This search looked for the number of layers that gave PtO2 (CdI2 type) a minimum direct gap of 2.150 eV, within 0.010 eV. The minimum direct gap was calculated with vdW-DF-C09, using SIESTA 5.4.2. Calculations could be done only for the settings 1, 2, 3 and 4 layers, and no values between or beyond these were available.

The search began at 4 layers, with a result of 1.921 eV. Since the first run had been at the end of the available settings and its value was too low, the remaining candidates all lay on one side. Running 3 layers next gave 1.949 eV. Since the last step moved toward the target without reaching it, the next run was made further on, at 2 layers, and gave 2.005 eV. The direction was right but the step was too small. A run further on, at 1 layer, gave 2.153 eV. With 2.153 eV at 1 layer, the target was met after four runs.